The biaxial strain in its plane at which SnSe2 (single layer) reaches the wanted mean nearest-neighbour distance

The aim was a mean nearest-neighbour distance of 2.778 Å for SnSe2 (single layer), within 0.002 Å, by adjusting the biaxial strain in its plane. All runs were PBE calculations in SIESTA 5.4.2. Bear in mind that the only settings available for runs are -1.2, 0, +1.2 and +2.4 %.

To begin with I did a run at −1.2 % and got 2.763 Å.

Because stretching a crystal usually moves its atoms apart, a value that is too low tells you which side of the range to search. I therefore went to 0 % and got 2.777 Å.

That falls within the tolerance, so no further runs were needed.